For SiGe (Pmm2), the biaxial strain in the (001) plane is sought at which its density comes to 3.919 g/cm³, within 0.010 g/cm³, by means of LDA calculations performed with GPAW 26.7.0. Calculations are available only at -1.5, 0, +1.5 and +3 %, so the answer can be given only in terms of these settings.

The first run, at 0 %, gives 3.993 g/cm³. The value obtained so far is too high, and since stretching a crystal usually lowers its density, the next run was placed at +1.5 %, which gave 3.925 g/cm³. With this value inside the tolerance, the search is complete, having taken two runs in total.